The question is which of 10 films that contain molybdenum has a density of states near the Fermi level of 0.71 states/eV per atom, within 0.02 states/eV per atom. The density of states near the Fermi level is calculated with PBEsol in GPAW, one candidate at a time. The table below lists the mean nearest-neighbour distance for each candidate, taken from earlier calculations.

\begin{tabular}{lrrr}
\hline
candidate & crystal structure & film & mean nearest-neighbour distance (Å) \\
\hline
MoAs2(100) & C2/m & 4.0 Å & 2.53 \\
WMoGe2(10-10) & P-3m1 & 5.4 Å & 2.59 \\
Zr5Ru3Mo2(110) & – & 11 Å, Mo at the surface & 2.80 \\
MoSiAs(001) & – & 8 Å, As at the surface & 2.61 \\
TiMoC(100) & I-4m2 & 4.2 Å & 2.05 \\
MoP4(001) & C2/c & 5.4 Å & 2.21 \\
Mo6C5(110) & C2/m & 4.4 Å & 2.02 \\
MoSiC2(11-20) & R3m & 7.7 Å & 1.89 \\
WMoO4(010) & Cmmm & 10.5 Å & 1.94 \\
Ta2Mo5(001) & – & 11 Å, Ta at the surface & 2.69 \\
\hline
\end{tabular}

Earlier results for films that contain molybdenum show that those with a larger mean nearest-neighbour distance mostly have a higher density of states near the Fermi level, and this guides the choice of candidates. The crystal MoP4(001) comes first, and its density of states near the Fermi level turns out to be 0.36 states/eV per atom. The value is too low, which points to a larger mean nearest-neighbour distance. The next choice, Zr5Ru3Mo2(110) at 2.80 Å, yields 0.91 states/eV per atom. By a linear estimate from the last two results, the target corresponds to a mean nearest-neighbour distance near 2.59 Å. The closest remaining candidate is WMoGe2(10-10) (2.59 Å), which yields 0.61 states/eV per atom. A linear estimate through the previous two points places the target at a mean nearest-neighbour distance near 2.66 Å. Of the untried candidates, Ta2Mo5(001) with 2.69 Å lies closest and comes out at 0.97 states/eV per atom. A straight line through the last two results puts the target at a mean nearest-neighbour distance of about 2.62 Å. Of the candidates left, MoSiAs(001) comes nearest, at 2.61 Å, and gives 0.70 states/eV per atom. This meets the target of 0.71 states/eV per atom within the tolerance, so this crystal is the match, after five runs.